This search looks for the biaxial strain in the (001) plane at which the minimum direct gap of Al3BN4 (P-43m) equals 4.50 eV, to within 0.02 eV. All runs are done with HSE06@PBE in GPAW 26.7.0. The structures come from an earlier relaxation with PBEsol. A run can be set up at 0, +1.2, +2.4 and +3.6 %, but not at any other setting.

The search starts at 0 %. The result is 4.67 eV. The first run used a setting at one end of the range, and its result was too high. Only settings on one side of it remain. The next run uses +2.4 % and gives 4.36 eV. A straight line through the last two points crosses the target at about +1.3 %. Of the available settings, +1.2 % is nearest. It gives 4.51 eV. This result is close enough to the target, so no further run is needed.